I wanted one of 8 films with (110) faces that contain nickel with a work function of 2.30 eV, within 0.04 eV. The candidates were calculated one by one with PW91 in SIESTA 5.4.2. From earlier calculations we already know the mean nearest-neighbour distance of every candidate:

```
candidate       crystal structure                    film  mean nearest-neighbour distance (Å)
ZrNi(110)                    Cmcm                  12.5 Å                                 2.60
Ni5Ru3W2(110)                   –   9 Å, W at the surface                                 2.53
Co2NiIr(110)                 Pmmm                   6.3 Å                                 2.49
NiRu(110)                       –  9 Å, Ru at the surface                                 2.53
Al2Ni5Ru3(110)                  –  9 Å, Al at the surface                                 2.55
Fe2Ni5Ru3(110)                  –  9 Å, Fe at the surface                                 2.50
NiW(110)                   P4/mmm                  11.3 Å                                 2.58
Ni2CuIr(110)                 Pmmm                   4.2 Å                                 2.52
```

Among films with (110) faces that contain nickel, the earlier data show mean nearest-neighbour distance and work function mostly moving in opposite directions: a larger mean nearest-neighbour distance usually means a smaller work function. The choice of candidates follows that. I started with Ni2CuIr(110), which gives 4.95 eV. That's above the target. Next is ZrNi(110), whose mean nearest-neighbour distance is larger at 2.60 Å, and it gives 2.30 eV. This one meets the target of 2.30 eV, so the search ends here after two runs.